The question here is at which biaxial strain in the (001) plane the band gap of RbClO4 (F-43m) reaches 5.11 eV, within 0.01 eV. I answered it with PBE calculations in ABINIT 10.8.3. The calculations can only be done at -1.2, 0, +1.2 and +2.4 %.

The first calculation is at 0 %. The result is 5.18 eV.

The first result is too high. It is not yet clear which way to go. To find out, a run at −1.2 % follows. It gives 5.21 eV.

The last two runs define a straight line. This line reaches the target at roughly +2.8 %. The run at the nearest setting, +2.4 %, gives 5.11 eV.

The target of 5.11 eV is met within the tolerance. The search took three runs.